Search of crystals of space group P3m1 for a given volume per atom

Among 10 crystals of space group P3m1, one with a volume per atom of 15.09 Å³, within 0.60 Å³, is sought. Candidates are calculated one at a time with SevenNet-l3i5 in SevenNet 0.13.0.

The table gives the mean atomic mass, already known, for every candidate.

```
candidate  mean atomic mass (u)
Al3NiRh                    48.5
Si5Ge6Sn                   57.9
Ga2InAs2P                  72.5
FeCoNi                     57.8
Si3GeSnC3                  39.0
Ti2Nb3VN6                  42.5
Si7Sn5                     65.8
TaNbMo2P4                  73.7
PdTeSe                    104.3
AlGaBN3                    24.9
```

The choice is guided by earlier results for crystals of space group P3m1: where the mean atomic mass is higher, the volume per atom is mostly larger as well. The search starts with AlGaBN3, whose volume per atom comes out as 9.40 Å³. Since the value is too low, the search moves to a higher mean atomic mass: Ti2Nb3VN6 (42.5 u), giving 10.18 Å³. To bring the value up, Si5Ge6Sn with a higher mean atomic mass (57.9 u) is calculated next: 23.20 Å³. A straight line through the last two points calls for a mean atomic mass of about 48.3 u. Al3NiRh, whose mean atomic mass is 48.5 u, comes nearest and gives 14.79 Å³. The result is within the tolerance, and this crystal is the one sought.